## Searching among crystals that contain scandium for a chosen elastic constant C12

Which of 13 crystals that contain scandium has an elastic constant C12 of 22.79 GPa, within 5.00 GPa? To answer this, SevenNet-0 calculations are run in SevenNet on one candidate after another.

The following table collects the mean nearest-neighbour distance of every candidate, taken from earlier calculations.

| candidate | structure | mean nearest-neighbour distance (Å) |
|---|---|---|
| ScZn3InO6 | R3m | 2.02 |
| ScTlS2 | P6_3/mmc | 2.76 |
| Sc2CdO4 | spinel | 2.15 |
| Ba3Sc2HfO9 | P-3m1 | 2.27 |
| ScCuS2 | R-3m | 2.25 |
| Sc2ZnN2F2 | F-43m | 2.16 |
| ScInSe3 | P6_3/mmc | 2.69 |
| Sc2ZnO4 | spinel | 2.08 |
| ScGa3N4 | Pm-3m | 2.18 |
| ScAl3O6 | R3 | 1.90 |
| Ba2ScTaO6 | P4/mmm | 2.19 |
| ScAl2InO6 | P-3m1 | 1.94 |
| YScN2 | P4/nmm | 2.27 |

Earlier results suggest a useful rule for crystals that contain scandium: where the mean nearest-neighbour distance is larger, the elastic constant C12 is mostly lower. The search followed this rule in choosing candidates.

The first candidate is Ba3Sc2HfO9, and its elastic constant C12 comes out as 78.62 GPa. As this is above the target, the next candidate is ScInSe3, whose mean nearest-neighbour distance of 2.69 Å is larger. Its calculation yields 65.99 GPa. Since the result lies above the target, the next candidate should have a larger mean nearest-neighbour distance. This is ScTlS2, with 2.76 Å, and its calculation gives 25.23 GPa. This crystal is therefore the one that was sought, found after three runs.